The mean nearest-neighbour distance of TaVSiC (R3m) should reach 2.211 Å, within 0.002 Å. The pressure needed for this is found by PBE calculations in GPAW 26.7.0. Results can be obtained for 0, 5, 10 and 15 GPa, but not for intermediate or other settings.

The run at 0 GPa comes first and gives 2.230 Å. The result so far is too high. The search continues on the side indicated by the fact that pressure usually brings the atoms closer together, with 10 GPa giving 2.197 Å. The last two runs, joined by a straight line, point to about 5.8 GPa. The nearest setting, 5 GPa, gives 2.212 Å. With the target of 2.211 Å met within tolerance, no further run is needed. The search took three runs.